We search among 12 crystals of space group C2 for one with a band gap of 3.00 eV within 0.05 eV, computing one candidate after the other with AM05 in VASP. All structures were relaxed with PBEsol before these calculations. The candidates and their known mean atomic masses:

<table>
<tr><th>candidate</th><th>mean atomic mass (u)</th></tr>
<tr><td>Au5Sn</td><td>183.9</td></tr>
<tr><td>TiNbSi2Ge2</td><td>57.0</td></tr>
<tr><td>Si5Ge2C3</td><td>32.2</td></tr>
<tr><td>AlGaIn4Sb2As4</td><td>91.6</td></tr>
<tr><td>Si3Pb3N8</td><td>58.4</td></tr>
<tr><td>Si4Sn</td><td>46.2</td></tr>
<tr><td>CdHg2Te3</td><td>149.4</td></tr>
<tr><td>AlGa2In3P6</td><td>58.1</td></tr>
<tr><td>Si3Ge3N8</td><td>29.6</td></tr>
<tr><td>AlGa2In3As6</td><td>80.0</td></tr>
<tr><td>Ga2Cu2Te3S</td><td>85.2</td></tr>
<tr><td>AlGa2In3Sb6</td><td>103.5</td></tr>
</table>

We let earlier results guide the choice: for crystals of space group C2, the band gap is mostly smaller where the mean atomic mass is higher.

A first calculation for AlGaIn4Sb2As4 yields 0.00 eV. The value lies below the target, so the next candidate has a lower mean atomic mass: Si3Ge3N8 at 29.6 u, giving 3.00 eV. The result satisfies the target 3.00 eV, so the search ends here. It takes two runs.